Target: a uniaxial stress of 0.34 GPa for CdSnSbBr (Pmmn), within 0.04 GPa. I vary the strain along [010] under uniaxial stress and calculate with PBEsol, using VASP 6.6.1. Only -1.5, -0.75, +0.75 and +1.5 % can be computed, so I stay with those.

First run, at -0.75 %: -0.17 GPa. The value so far is too low. Since more stretching needs more tensile stress, I moved to +0.75 %, which gave 0.19 GPa. A straight line through the last two runs reaches the target at about +1.38 %. The nearest setting available is +1.5 %, which gives 0.36 GPa. That meets the target of 0.34 GPa, and I end the search.